For LaCuO2 (R-3m), we want to find the biaxial strain in the (10-10) plane at which the in-plane stress comes to 1.4 GPa, within 0.3 GPa. We answer this with calculations using PBEsol in VASP. We cannot choose any setting we like here. The only ones we can run are -1.6, -0.8, +0.8 and +1.6 %.

The search starts at -0.8 %, where the result is -1.6 GPa. Let us use what we know from physics. The current value is too low, and more stretching needs more tensile stress. That points us toward +1.6 %, and the calculation gives 3.0 GPa. If we draw a straight line through the last two results, it meets the target at roughly +0.77 %. We take the closest available setting, +0.8 %, and get 1.5 GPa. This is within the tolerance, so we stop. In total the search needed three runs.